Finding the biaxial strain in the (0001) plane that gives NaRhO2 (R-3m) a chosen longitudinal speed of sound

Calculations with PBEsol in Quantum ESPRESSO are used to find the biaxial strain in the (0001) plane at which NaRhO2 (R-3m) has a longitudinal speed of sound of 5.96 km/s. A deviation of up to 0.01 km/s is accepted. The search is limited to the settings 0, +1, +2 and +3 %, since runs are possible there and nowhere else.

Starting at 0 %, the calculation gives 6.05 km/s. The first run used a setting at one end of the range, and its result was too high. Only settings on one side of it remain. The next run uses +1 % and gives 6.00 km/s.

Drawing a straight line through the last two results puts the target near +1.8 %. The next run is at +2 %, the nearest setting available, and gives 5.94 km/s. The search ends without a match. Between +1 % and +2 %, two adjacent settings, the result passes 5.96 km/s, yet neither lands within the tolerance. +2 % comes closest, giving 5.94 km/s. Interpolating linearly between them gives a setting of about +1.7 %.